This search looks for the biaxial strain in the (0001) plane at which the volume per atom of Mo2TeSe3 (P3m1) comes to 21.6 Å³, within 0.1 Å³. Each run uses PBE+D3(BJ) in VASP 6.6.1. Only the values -1.2, 0, +1.2 and +2.4 % can be sampled in the calculations.

A first run at 0 % yields 20.8 Å³.

The value is too low at this point. We moved to +2.4 %, since stretching a crystal usually gives it more volume. The new value is 21.6 Å³. This meets the target of 21.6 Å³ within the tolerance. The search ends.